At which pressure does the volume per atom of ScAl2InN4 (P3m1) reach 12.67 Å³, within 0.03 Å³? This section answers the question with PET-OMat-S calculations in UPET. Calculations are available only at 0, 3, 6 and 9 GPa.

Beginning at 0 GPa, the calculation returns 12.93 Å³. It is known that pressure lowers the volume per atom. Given a result that is too high, the search continued with 6 GPa, which gave 12.46 Å³. From a linear estimate through the last two points, the target lies at about 3.3 GPa. The next run therefore uses 3 GPa and gives 12.69 Å³. With this result inside the tolerance, the search is complete.